Finding a mean nearest-neighbour distance match among crystals of space group P-3m1 that contain iodine

This search looks for a crystal among 10 crystals of space group P-3m1 that contain iodine whose mean nearest-neighbour distance comes to 3.656 Å, to within 0.030 Å. Each is calculated in turn with MACE-MPA-0 in MACE 0.3.16. Known mean atomic mass for each candidate:

```
candidate,mean atomic mass (u)
CsNaI2,102.4
K3I2Br,75.2
Rb2AgI3,109.9
Ag3IBr2,101.7
Cu3IBr2,79.6
Li6I3N,43.6
Na3I2Br,67.1
K3IBr2,67.3
CsInI2,125.4
Rb3I2Br,98.4
```

The choice follows a trend seen before in crystals of space group P-3m1 that contain iodine. A higher mean atomic mass there mostly means a larger mean nearest-neighbour distance.

Starting point K3I2Br, result 3.487 Å. Result too low. Next candidate Cu3IBr2, mean atomic mass 79.6 u, higher than before. Result 2.756 Å. The result for Cu3IBr2 moved away from the target, against the rule of thumb. Mean atomic mass is not all that counts. Result too low. Next candidate Rb2AgI3, mean atomic mass 109.9 u, higher than before. Result 3.425 Å. Linear estimate: mean atomic mass near 120.4 u. CsInI2, at 125.4 u, is nearest among those left and gives 3.654 Å. The result is close enough to 3.656 Å, so this crystal is the one. Search finished.